We search 9 crystals with the wurtzite structure for a lattice parameter c of 6.814 Å, within 0.070 Å, calculating one candidate after another with TPSS as implemented in VASP. Below we list the mean atomic mass, which is already available for all candidates.

```
candidate	mean atomic mass (u)
GaP	50.3
VN	32.5
SiSn	73.4
BeO	12.5
CdS	72.2
CdO	64.2
GeC	42.3
SiC	20.0
MnO	35.5
```

Looking at earlier results for crystals with the wurtzite structure, a higher mean atomic mass usually comes with a larger lattice parameter c. The search makes use of this.

The first candidate is MnO, with a lattice parameter c of 5.321 Å.

Too low, so a higher mean atomic mass is called for. The next choice is SiSn, at 73.4 u, and it yields 7.031 Å.

The last two results, joined by a straight line, suggest a mean atomic mass of about 68.6 u. The closest remaining match is CdS, with 72.2 u, giving 6.818 Å.

That settles it: this is the crystal the search set out to find.